For CdTe (zinc blende), we searched for the strain along [111] under uniaxial stress yielding a transverse strain of 0.70 % within 0.07 %, with each run calculated at the bond-order level in LAMMPS. Runs can be carried out only at -2.4, -1.2, +1.2 and +2.4 %, with no intermediate settings.

The search starts at -1.2 % with a result of 0.33 %. With the current value too low, the choice of the next setting follows from the fact that a crystal that is stretched in one direction usually shrinks across it. Accordingly, -2.4 % is calculated next and yields 0.67 %. The value is within the tolerance, which ends the search.